Selecting, from crystals that contain nitrogen, a crystal of given Young's modulus

Calculations with PBEsol in the unnamed plane-wave code are used to find, among 11 crystals that contain nitrogen, a crystal with a Young's modulus of 206 GPa, within 10 GPa. The candidates are treated one at a time. Previous calculations have established the formation energy of each candidate. The table below presents these values.

```
candidate  structure  formation energy (eV/atom)
Y2Sc5AlN8     P4/mmm                      −1.799
Sc4AlInN6         Pm                      −1.493
ZrHfN         Pmn2_1                      −1.365
MgZn2C3N6       C2/m                      −0.240
Ga2InN3        I-4m2                      −0.343
ZrHfTi2N2       Amm2                      −1.399
ScAl2GaN4         Pm                      −1.254
TaW2CN2           Cm                      −0.662
KBeN            Cmce                      −0.553
ScAlIn2N4         Cm                      −0.745
Ti2GaN           R3m                      −1.320
```

For crystals that contain nitrogen, previous results suggest that the formation energy and the Young's modulus tend to move in opposite directions: those with a higher formation energy mostly have a lower Young's modulus. This serves as a guide in the present search.

The first candidate is TaW2CN2, with a Young's modulus of 625 GPa.

This value is too high, so a crystal with a higher formation energy is considered next: MgZn2C3N6, whose formation energy is −0.240 eV/atom. It gives 83 GPa.

A straight line through the last two results places the target at a formation energy of about −0.336 eV/atom. Of the remaining candidates, Ga2InN3 comes nearest, with −0.343 eV/atom, and it gives 211 GPa.

With this result, the crystal sought has been found, the target of 206 GPa having been met after three runs.